# Finding a target minimum direct gap among crystals that contain sulfur

The question is which of these 13 crystals that contain sulfur has a minimum direct gap of 0.57 eV, within 0.05 eV. The minimum direct gap is calculated with LDA in GPAW, one candidate at a time. All geometries come from an earlier relaxation with PBEsol.

The table below gives the known mean atomic mass of each candidate.

```
candidate	structure	mean atomic mass (u)
ZnS	wurtzite	48.7
ZnPbSeS	P3m1	95.9
RbInS2	I-42d	66.1
Mg3ZnSe2S2	P3m1	45.0
ZnCdSeS	R3m	72.2
Mg7CdTe2S6	P3m1	45.6
CaZn2SeS2	Imm2	52.3
CaZnSeS	R3m	54.1
Na2HgSnSe3S	Cm	79.3
Cd4HgS5	P3m1	81.1
Zn2TeS	P-4m2	72.6
LiAg3S2	Ibam	65.8
MgCd2S3	I-4m2	57.6
```

For crystals that contain sulfur, earlier results link a higher mean atomic mass to a smaller minimum direct gap in most cases. This is used to pick the next candidate.

Starting with Mg3ZnSe2S2, the calculated minimum direct gap is 1.81 eV. The last result lies above the target. Going to a higher mean atomic mass, the choice is Cd4HgS5 with 81.1 u, giving 0.31 eV. The straight line through the two most recent results crosses the target at a mean atomic mass of about 74.8 u. Zn2TeS, at 72.6 u, is the closest candidate left and gives 0.85 eV. Drawing a straight line through the last two results gives a mean atomic mass of roughly 77.0 u. The closest remaining match is Na2HgSnSe3S at 79.3 u, with a result of 0.52 eV. That matches the target within the tolerance, so the search stops with this crystal.